### Searching crystals of space group R3c for a given shear modulus

Which of these 12 crystals of space group R3c reaches a shear modulus of 52.00 GPa, within 3.00 GPa? Candidates are calculated singly with PBE in the unnamed code. Below, mean nearest-neighbour distance for each candidate, taken from earlier calculations.

| candidate | mean nearest-neighbour distance (Å) |
|---|---|
| ScAlO3 | 1.927 |
| LiNbO3 | 1.924 |
| LiTaO3 | 1.952 |
| LuGaO3 | 2.008 |
| NaNbO3 | 2.002 |
| TaAgS3 | 2.364 |
| GaInS3 | 2.437 |
| ScInO3 | 2.091 |
| LiSbS3 | 2.507 |
| YGaO3 | 2.021 |
| AlInO3 | 1.950 |
| RuBiO3 | 2.128 |

Guide: in earlier results for crystals of space group R3c, the shear modulus is mostly lower where the mean nearest-neighbour distance is larger. Calculating ScInO3 first yields a shear modulus of 67.73 GPa. This is too high, so a crystal with a larger mean nearest-neighbour distance comes next: RuBiO3, with a mean nearest-neighbour distance of 2.128 Å. It gives 51.89 GPa. This is the crystal sought, found after two runs.